## Adjustment of strain along [0001] under uniaxial stress toward a set refractive index at 589 nm for Bi2TeSe2 (R-3m)

The target was a refractive index at 589 nm of 5.41 for Bi2TeSe2 (R-3m), within 0.02, reached by varying the strain along [0001] under uniaxial stress. The calculations used rev-vdW-DF2 in VASP 6.6.1. Runs were possible only at 0, +1.2, +2.4 and +3.6 %.

At +1.2 %, the first run gave 5.30. One run below the target left the direction open, so the next was made at +3.6 %. It gave 5.50. A straight line through the last two runs reached the target at about +2.5 %. The nearest available setting, +2.4 %, gave 5.41. As this lay within the tolerance, the search stopped here, having used three runs.